### Which of the crystals that contain tungsten reaches a wanted effective hole mass

Using r2SCAN+D3(BJ) in GPAW, I calculate the effective hole mass of 11 crystals that contain tungsten one at a time until one gives 0.83 mₑ within 0.01 mₑ. From earlier calculations, I already have the minimum direct gap for every candidate:

```json
[
  {"candidate": "WMo2Se3S3", "structure": "Cm", "minimum direct gap (eV)": 1.51},
  {"candidate": "WMoSe4", "structure": "P-6m2", "minimum direct gap (eV)": 1.35},
  {"candidate": "W4Te3Se5", "structure": "Cm", "minimum direct gap (eV)": 1.19},
  {"candidate": "W2TeS3", "structure": "Pmc2_1", "minimum direct gap (eV)": 1.47},
  {"candidate": "W3SeS5", "structure": "Cm", "minimum direct gap (eV)": 1.91},
  {"candidate": "WMo3Se2S6", "structure": "Pm", "minimum direct gap (eV)": 1.55},
  {"candidate": "W2MoSe2S4", "structure": "Cm", "minimum direct gap (eV)": 1.51},
  {"candidate": "WMoTeSe3", "structure": "C2/m", "minimum direct gap (eV)": 1.23},
  {"candidate": "WSeS", "structure": "P3m1", "minimum direct gap (eV)": 1.20},
  {"candidate": "WMo3S8", "structure": "Pmm2", "minimum direct gap (eV)": 1.62},
  {"candidate": "WMo3Se4S4", "structure": "P3m1", "minimum direct gap (eV)": 0.98}
]
```

Earlier results for crystals that contain tungsten show that those with a larger minimum direct gap mostly have a smaller effective hole mass. I used this to choose among the candidates.

My first calculation is for WMo3Se4S4 and gives 0.96 mₑ. The result is too high. I move to a larger minimum direct gap and try WMoTeSe3 (1.23 eV), which gives 1.08 mₑ. Contrary to the rule of thumb, WMoTeSe3 took the value further from the target. The minimum direct gap clearly does not decide everything, and I go on. Since the value is above the target, I choose WMo3S8, whose minimum direct gap is larger at 1.62 eV. Its result is 0.72 mₑ. Since the value is below the target, I choose WMoSe4, whose minimum direct gap is smaller at 1.35 eV. Its result is 0.86 mₑ. From a straight line through the last two points, the target should lie at a minimum direct gap of about 1.41 eV. Among the remaining crystals, W2TeS3 at 1.47 eV is closest. It gives 0.83 mₑ. It matches the target of 0.83 mₑ, so the search ends with this crystal.